Let's find the pressure at which the density of Ba2ZrTiO6 (Pmm2) hits 6.142 g/cm³, within 0.020 g/cm³. We use the unnamed code with r2SCAN+D3(BJ)-ATM for each run. The settings we can run are 0, 3, 6, 9 and 12 GPa, and those are the only ones available to us.

We begin at 0 GPa, which gives 6.093 g/cm³.

The result is too low. It helps to recall that pressure raises the density. Following that, we try 3 GPa, which gives 6.209 g/cm³.

The settings 0 GPa and 3 GPa are next to each other, and the target of 6.142 g/cm³ falls between their results. Neither is close enough. The better of the two is 0 GPa, giving 6.093 g/cm³. If we join the two results with a straight line, it reaches the target at about 1.3 GPa.